Mean nearest-neighbour distance of ZrHfO4 (Pc) as a function of strain along [010] under uniaxial stress

The question addressed here is at which strain along [010] under uniaxial stress the mean nearest-neighbour distance of ZrHfO4 (Pc) comes to 2.096 Å, allowing a deviation of 0.001 Å. Calculations with MACE-MPA-0, run in MACE 0.3.16, are used to answer it. The settings available for runs are -2, -1, 0, +1 and +2 %, and each run uses exactly one of them.

The first run, at 0 %, gives 2.089 Å. The value so far was too low, and since stretching a crystal usually moves its atoms apart, the search moved to +2 %, which gave 2.104 Å. According to a linear estimate based on the last two runs, the target is reached at about +0.9 %. The nearest available setting is +1 %, where the result is 2.096 Å. This meets the target of 2.096 Å within the tolerance, and the search stopped after three runs in total.